Selection from selenium vacancies by defect formation energy

The defect formation energy is to be calculated, candidate by candidate, for 12 selenium vacancies until one matches 3.168 eV within 0.040 eV. All runs use PBE+D3(BJ) in VASP 6.6.1.

The table lists the maximum shift of a host atom for every candidate, taken from previous calculations.

```
candidate     crystal structure                                               defect  max. shift of a host atom (Å)
HfSnSe3S                   P3m1           Se vacancy (site 3 of 3), cell of 23 atoms                           0.06
GeSnSe3S                   P3m1           Se vacancy (site 3 of 3), cell of 23 atoms                           0.14
TaSeS                      P3m1           Se vacancy (site 4 of 4), cell of 35 atoms                           0.63
MnBi2Te2Se2                R-3m                         Se vacancy, cell of 27 atoms                           0.18
Ta2Mo2Se3S5                  Pm           Se vacancy (site 1 of 3), cell of 23 atoms                           0.13
WMo3Te5Se3                   Pm  Se vacancy (next to 2 Mo and 1 W), cell of 23 atoms                           0.12
W3MoSe4S4                    Cm           Se vacancy (site 4 of 4), cell of 23 atoms                           0.11
Mo4Te2Se3S3                  Pm           Se vacancy (site 1 of 3), cell of 23 atoms                           0.09
InSe                      P-6m2           Se vacancy (site 2 of 2), cell of 31 atoms                           0.27
WMo3Te2Se3S3                 Pm           Se vacancy (site 3 of 3), cell of 23 atoms                           0.05
TaMoSe2S2                  P3m1          Se vacancy (next to 3 Ta), cell of 23 atoms                           0.33
VWSe4                     P-6m2           Se vacancy (next to 3 W), cell of 23 atoms                           0.09
```

Guided by earlier results for selenium vacancies, in which the defect formation energy is mostly lower where the maximum shift of a host atom is larger, the search proceeds accordingly.

1. The first candidate is the Se vacancy in Mo4Te2Se3S3, with a defect formation energy of 2.986 eV.
2. Since the value lies below the target, we choose the Se vacancy in WMo3Te2Se3S3, a crystal with a smaller maximum shift of a host atom (0.05 Å). It returns 3.195 eV.

After two runs, this crystal is identified as the one sought.